The question here is at which biaxial strain in the (001) plane the minimum direct gap of MgO2 (Pa-3) reaches 4.955 eV, within 0.005 eV. We answer it with calculations using LAK in VASP. Calculations are available only at the following settings: -4.5, -3, -1.5 and 0 %.

The search begins with a run at 0 %. The result is 4.881 eV.

With the first run at the edge of the range and its value too low, there is just one direction left. We continue with -3 % and obtain 4.955 eV.

This is within the tolerance, so the search stops here.